Calculations with SevenNet-0 in SevenNet, made for one candidate at a time, are to find which of 14 crystals of three elements has a longitudinal speed of sound of 2.87 km/s, within 0.20 km/s. Earlier calculations give the volume per atom of each candidate, as listed below.

\begin{tabular}{lrr}
\hline
candidate & structure & volume per atom (Å³) \\
\hline
Ti5Cr2N7 & C2/m & 9.413 \\
Ni2SeS & P3m1 & 16.907 \\
K2CdH4 & I4/mmm & 16.426 \\
LuTaO4 & Pc & 12.326 \\
AlAuTe2 & P3m1 & 31.243 \\
Mg5CuO6 & Cm & 11.376 \\
MnZnS2 & R3m & 21.145 \\
MoSiO4 & Cmmm & 9.809 \\
Hg2SeS & Cm & 28.937 \\
AlIn3P4 & P-43m & 24.911 \\
MnCo6Pt & P4/mmm & 11.608 \\
TiNbO4 & Imm2 & 18.642 \\
Ni6Si2Ge & P-62m & 11.500 \\
CdSnO3 & R32 & 13.524 \\
\hline
\end{tabular}

Earlier results for crystals of three elements show that those with a larger volume per atom mostly have a lower longitudinal speed of sound. This relation guides the choice among the candidates. For Mg5CuO6, the first candidate, the calculated longitudinal speed of sound is 7.20 km/s. The value exceeds the target, so the search moves to a larger volume per atom, taking AlAuTe2 (31.243 Å³). Its result is 2.97 km/s. With this result the search is complete after two runs, and this crystal is the one sought.